I wanted to find the biaxial strain in its plane at which Sb4Te3Se3 (single layer) has a mean nearest-neighbour distance of 2.958 Å (tolerance 0.002 Å), so I ran CP2K 2026.2 with PBE+D3(BJ) at several settings. The settings available to me are 0, +1.5, +3 and +4.5 %, and nothing in between.

I began with +4.5 %, which gave 2.969 Å. The last result was too high, and since stretching a crystal usually moves its atoms apart, +1.5 % was the sensible next setting. That run gave 2.944 Å. The last two runs, joined by a straight line, point to about +3.2 %. I went with +3 %, the closest I could do, which gave 2.958 Å. That falls within the tolerance, so I did not need further runs. It took three runs in all.